The question was at which pressure the band gap of Rb2S (antifluorite) would reach 2.693 eV, within 0.030 eV. Calculations with r2SCAN in VASP 6.6.1 were used to answer it. No settings other than 0, 2, 4, 6 and 8 GPa could be used for the runs.

At 0 GPa, the first calculation yielded 2.362 eV. A value that was too low came from the first run, which had used the outermost setting. This left settings on a single side, and the run with 2 GPa that came next gave 2.554 eV. A linear estimate from the last two runs placed the target near 3.4 GPa. The run was made at the nearest available setting, 4 GPa, and gave 2.694 eV. This was within the tolerance: 4 GPa gave 2.694 eV, and the target of 2.693 eV was reached after three runs.